Using HSE06@PBE in GPAW, the ionisation energy was calculated for one candidate at a time, to find which of 10 films that contain sulfur reaches 6.87 eV, within 0.10 eV. Be aware that the structures were not relaxed with the same method. The relaxation was done earlier with r2SCAN.

Earlier calculations give the following values of band gap for the candidates.

| candidate | crystal structure | film | band gap (eV) |
|---|---|---|---|
| Lu2S3(0001) | R-3c | 12.0 Å | 3.417 |
| Mg2SnS3(10-10) | P-3m1 | 16.4 Å | 1.465 |
| BeS(110) | zinc blende | 15.5 Å | 3.785 |
| SrSnS2(010) | P2_1/c | 5.8 Å | 2.386 |
| CsCSN(100) | Pnma | 8.2 Å | 5.037 |
| ZnS(110) | zinc blende | 5.7 Å | 3.560 |
| ZnHgSeS(11-20) | P3m1 | 6.1 Å | 2.550 |
| Na4ZnCdS4(001) | I222 | 5.4 Å | 3.193 |
| Li3AlGa2Se3S3(010) | Cm | 5.5 Å | 2.603 |
| MgS2(11-20) | R-3m | 5.9 Å | 2.105 |

Earlier data on films that contain sulfur point the way here. Those with a larger band gap mostly show a higher ionisation energy.

A first calculation for Li3AlGa2Se3S3(010) yields an ionisation energy of 5.68 eV. Below the target, so the search turns to a larger band gap. For ZnS(110), with a band gap of 3.560 eV, the result is 6.82 eV. So this is the crystal we were after, and no further candidates need checking.